We searched 17 crystals of space group Pm for a bulk modulus of 110 GPa (tolerance 5 GPa), calculating one candidate after another with MACE-MPA-0+D3(BJ) in MACE 0.3.16. For each candidate, the mean nearest-neighbour distance from earlier calculations is as follows:

| candidate | mean nearest-neighbour distance (Å) |
|---|---|
| Zn2CdHgSeS3 | 2.4148 |
| HfSn3Se3S5 | 2.5966 |
| Ga3SbAs2 | 2.4852 |
| Ga2In2Sb3As | 2.6380 |
| Bi2Sb6Te6SeS5 | 2.8800 |
| Na2Sb2TeSe3 | 2.9071 |
| Zn2CdHgSe3S | 2.4710 |
| GaIn3Sb4 | 2.7402 |
| Bi2Sb2TeSe2S3 | 2.8319 |
| Zr3HfO8 | 2.1104 |
| Zn5Hg3O8 | 2.0357 |
| AlGaIn2Se2S2 | 2.4759 |
| AlGa2In5Te3Se5 | 2.6215 |
| Bi3SbTe4Se2 | 2.9942 |
| Hf3Si3N8 | 1.8112 |
| In3SbAs2 | 2.6766 |
| Mg2Zn3Cd3O8 | 2.0210 |

For crystals of space group Pm, earlier results show that a larger mean nearest-neighbour distance mostly goes with a lower bulk modulus. The choice of candidate follows this.

1. We began with Na2Sb2TeSe3, which gives 37 GPa.
2. Too low. A smaller mean nearest-neighbour distance should help, so Zn2CdHgSeS3 (2.4148 Å) comes next, giving 61 GPa.
3. The result is below the target, so we moved to Mg2Zn3Cd3O8, whose mean nearest-neighbour distance is smaller at 2.0210 Å. It gives 111 GPa.

So this is the one, and the search is complete after three runs.